### ScBiO3 (R3c): setting the density by biaxial strain in the (0001) plane

For ScBiO3 (R3c), the question is which biaxial strain in the (0001) plane gives a density of 7.481 g/cm³, to within 0.006 g/cm³. It is answered with PBEsol calculations in GPAW 26.7.0. Only the following settings can be calculated: -1.5, -1, -0.5 and 0 %.

The first run, at 0 %, gives 7.438 g/cm³. Current value: too low. As stretching a crystal usually lowers its density, the search turns to −1 %, which returns 7.523 g/cm³.

From the last two runs, a linear estimate places the target at roughly −0.51 %. The run at −0.5 %, the nearest setting, yields 7.481 g/cm³. The result is close enough to the target, and no further runs are needed.